### Which thickness of a film with (010) faces gives TiNbO4 (Cmmm) the surface energy I want

At which thickness of a film with (010) faces does the surface energy of TiNbO4 (Cmmm) reach 0.987 J/m², within 0.003 J/m²? I answered this with vdW-DF-C09 calculations in SIESTA. The only settings available for runs are 3.4, 6.8, 10.2 and 13.6 Å.

The first run, at 13.6 Å, gives 0.940 J/m². Since the starting setting was already an extreme one and the result was too low, I could only move in one direction. The next run, with 6.8 Å, gives 0.996 J/m². The results at 6.8 Å and 13.6 Å fall on either side of the target. A run at 10.2 Å gives 0.988 J/m². This meets the target of 0.987 J/m² within the tolerance, and I stopped after three runs.

Below is the full list of runs, in the same order as I carried them out.

| thickness (Å) | surface energy (J/m²) |
|---|---|
| 13.6 | 0.940 |
| 6.8 | 0.996 |
| 10.2 | 0.988 |